Setting the in-plane stress of ZrTiNb2N4 (R3m) by adjusting the biaxial strain in the (0001) plane

The aim is to find the biaxial strain in the (0001) plane giving ZrTiNb2N4 (R3m) an in-plane stress of -5.964 GPa, accurate to 0.600 GPa. Each run is a PET-OMat-S calculation in UPET. Only the settings -2, -1, +1 and +2 % are available for runs.

Starting at -1 %, the result is -2.924 GPa. The value so far is too high. Since more stretching needs more tensile stress, the next run moves to -2 %, which gives -6.211 GPa. That is within the tolerance, and the search is complete.